The task is to find, among 17 crystals that contain lead, one with an elastic constant C11 of 108.48 GPa, within 8.00 GPa. Candidates are calculated one after another with PET-OMAD-S in UPET. The table below gives the mean nearest-neighbour distance for each candidate, taken from earlier calculations.

| candidate | structure | mean nearest-neighbour distance (Å) |
|---|---|---|
| Si4Ge3Pb2C3 | P3m1 | 2.1580 |
| HgPb2Te3 | P-3m1 | 3.1219 |
| MoPbO4 | I4_1/a | 1.9165 |
| PbAs2O6 | P-31m | 1.9459 |
| GePbTeSe | R3m | 2.9181 |
| PdPtPbSb | P3m1 | 2.7407 |
| PbBi | P4/mmm | 3.4890 |
| SnPbTe2 | R-3m | 3.1649 |
| Zn2GePbO6 | R3 | 1.9580 |
| GePb2C | R3m | 2.4124 |
| YPd2Pb | Heusler | 2.9358 |
| YZnPb | half-Heusler | 2.8837 |
| Ge7Pb3 | R3m | 2.5716 |
| CdPb3Te4 | R-3m | 3.1433 |
| PbTiO3 | P4mm | 1.9951 |
| Si2Ge2PbC | P3m1 | 2.2740 |
| SrPb2 | CdI2 type | 3.1846 |

The choice is guided by earlier results for crystals that contain lead, in which a larger mean nearest-neighbour distance mostly goes with a lower elastic constant C11. Starting with Zn2GePbO6, we obtain 296.10 GPa. The result is too high. Going to a larger mean nearest-neighbour distance leads us to SrPb2 (mean nearest-neighbour distance 3.1846 Å), with a result of 55.75 GPa. We next take GePbTeSe, whose mean nearest-neighbour distance of 2.9181 Å is closest to the linear estimate of 2.9155 Å from the last two results. It gives 75.66 GPa. From a straight line through the two most recent results, the target corresponds to a mean nearest-neighbour distance of about 2.4788 Å. The closest remaining crystal is GePb2C (2.4124 Å), with a result of 70.89 GPa. With GePb2C, the result moved the wrong way. The rule of thumb is only a rough guide, and the mean nearest-neighbour distance is not all that matters. We carry on. Since the result is below the target, the next candidate should have a smaller mean nearest-neighbour distance. We choose Si4Ge3Pb2C3 (2.1580 Å), which gives 152.20 GPa. A linear estimate from the last two results places the target near a mean nearest-neighbour distance of 2.2948 Å. The nearest remaining candidate is Si2Ge2PbC (2.2740 Å), which yields 114.28 GPa. This crystal meets the target within the tolerance, and no further candidates need to be checked.